At what biaxial strain in the (0001) plane does the minimum direct gap of SiO2 (P3_121) reach 6.67 eV, within 0.01 eV? Calculations with r2SCAN in VASP answer this. PBEsol was used for the preceding structure relaxation. The choice of setting is limited to -1.5, 0, +1.5 and +3 %.

The first calculation is done at -1.5 %. It gives 6.82 eV. The first run sat at the edge of the available settings. It came out too high. Settings on only one side are left to try. The run with +1.5 % gives 6.68 eV. This is within the tolerance of the target. The search ends.